We have 13 films with (110) faces and want one with an ionisation energy of 5.75 eV, give or take 0.20 eV. The ionisation energy is calculated with HSE06@PBE, using GPAW, for one crystal at a time. The crystal structures were relaxed beforehand with a different method, r2SCAN.

Before starting, it helps to look at what is already known. The band gap of each candidate has been calculated before and is given below.

```
candidate,crystal structure,film,band gap (eV)
SrMgSe2(110),P4/mmm,5.9 Å,2.342
HfSnO4(110),I4_1md,7.2 Å,3.998
Si2N2O(110),Cmc2_1,18.9 Å,5.294
AgInTe2(110),I-42d,6.8 Å,1.632
YAsO4(110),I4_1/amd,10.0 Å,5.542
KCl(110),rock salt,13.3 Å,5.637
SnC(110),zinc blende,"7.2 Å, H-capped",2.916
BSbO4(110),I4_1/amd,4.4 Å,3.243
InAgS2(110),I-42d,8.4 Å,2.252
SiGe(110),zinc blende,"7.8 Å, H-capped",1.849
SrCaOsH6(110),F-43m,7.8 Å,2.861
Pb7SeS6(110),C2/m,8.3 Å,1.767
ZnSe(110),zinc blende,8.0 Å,2.869
```

For films with (110) faces, earlier results give a useful rule: the band gap and the ionisation energy mostly rise together, so a larger band gap points to a higher ionisation energy. We let this guide the search.

Our first calculation is for BSbO4(110), with a result of 9.39 eV.

That is too high, so we turn to a crystal with a smaller band gap: AgInTe2(110), with 1.632 eV. It gives 5.73 eV.

This crystal meets the target of 5.75 eV within the tolerance, so it is the one we were looking for. The search took two runs.